At what strain along [110] under uniaxial stress is the minimum direct gap of ZrSO (P4/nmm) 1.81 eV, to within 0.01 eV? We find out with HSE06@PBE calculations in GPAW. All structures were relaxed with PBEsol before these calculations. Runs are possible only at 0, +1, +2 and +3 %.

The first try uses 0 % and yields 1.77 eV.
The opening run takes an extreme setting. Its value comes out too low, so only the settings on one side stay in play. Next is +2 %, which gives 1.85 eV.
A straight line through the last two runs reaches the target near +1.0 %. The nearest available setting is +1 %, which gives 1.81 eV.
That is within the tolerance. The search ends after three runs.